Looking for the right maximum zone-centre phonon frequency without LO shift among crystals of space group Pmmn

The search here runs through 9 crystals of space group Pmmn, looking for a maximum zone-centre phonon frequency without LO shift of 147.6 cm⁻¹ within 20.0 cm⁻¹. Each candidate is calculated in turn with PET-OMat-S, using UPET 0.3.1.

For every candidate, the mean atomic mass is known in advance, as follows.

| candidate | mean atomic mass (u) |
|---|---|
| ZrTiSi2 | 48.82 |
| CuAg2Sn | 99.50 |
| Co3Ag | 71.17 |
| ZrTiGe2 | 71.09 |
| Nb2SiC | 56.48 |
| Ni3Pd | 70.62 |
| TaVNi4 | 77.78 |
| ZrTiC2 | 40.78 |
| WMoSi4 | 65.36 |

Among crystals of space group Pmmn, a higher mean atomic mass has mostly gone together with a lower maximum zone-centre phonon frequency without LO shift in earlier results, and that pattern guides the search.

Starting with Co3Ag, the calculation gives 245.1 cm⁻¹. Since the value is above the target, TaVNi4 follows, its mean atomic mass of 77.78 u being higher. It returns 297.7 cm⁻¹. That result for TaVNi4 does not fit the rule of thumb, showing that more than mean atomic mass is at play. More candidates remain to be tried. Since the value is above the target, CuAg2Sn follows, its mean atomic mass of 99.50 u being higher. It returns 154.7 cm⁻¹. This crystal fits, and the search ends here.